The task is to find the biaxial strain in the (11-20) plane at which CeTeO (P3m1) has a volume per atom of 25.195 Å³, to within 0.050 Å³. I use PBE in GPAW 26.7.0 for the runs. In this workflow I am limited to the settings -1.6, -0.8, 0, +0.8 and +1.6 %.

Starting at 0 %, I get 25.433 Å³. The value so far is too high. Since stretching a crystal usually gives it more volume, I moved to -0.8 %, which gave 25.192 Å³. This result is close enough to the target of 25.195 Å³, and I end the search after two runs. Between the runs, the value would pass exactly 25.195 Å³ near -0.790 %.